The question is which of 11 crystals that contain aluminium has a band gap of 0.90 eV, to within 0.10 eV. The band gap is calculated for one candidate at a time with Quantum ESPRESSO at the PBEsol level.

The formation energy of every candidate is already known from previous calculations. The values are as follows.

```
candidate,structure,formation energy (eV/atom)
AlInB6N8,Cm,-0.82
AlGa7SbAs5P2,Pm,-0.30
Al3Ga6In2SbP12,C2,-0.29
AlGa2BN4,P3m1,-0.77
Al3GaIn3Sb7,R3m,-0.08
NaLiAl2Si4O12,C2,-2.85
TiCrAlC,P3m1,-0.50
AlGa2In2N5,Imm2,-0.52
LiAl10CuO16,P2/m,-2.85
AlGaSbN3,Cc,-0.44
AlGaCu2O4,P-31m,-1.75
```

Which candidate to try is decided with reference to crystals that contain aluminium, for which earlier work shows that a higher formation energy is mostly accompanied by a smaller band gap.

We begin with AlGa2BN4, which gives 3.03 eV. As the result exceeds the target, the next candidate should have a higher formation energy. Al3GaIn3Sb7, with -0.08 eV/atom, yields 0.00 eV. A linear estimate places the target at a formation energy of about -0.28 eV/atom, and the remaining candidate nearest to it is Al3Ga6In2SbP12, whose formation energy is -0.29 eV/atom. Its result is 0.00 eV. This is too low, so a crystal with a lower formation energy is taken next: TiCrAlC, whose formation energy is -0.50 eV/atom. It gives 0.00 eV. As the result falls short of the target, the next candidate should have a lower formation energy. AlGa2In2N5, with -0.52 eV/atom, yields 0.86 eV. This is the crystal that was sought, and the search ends after five runs.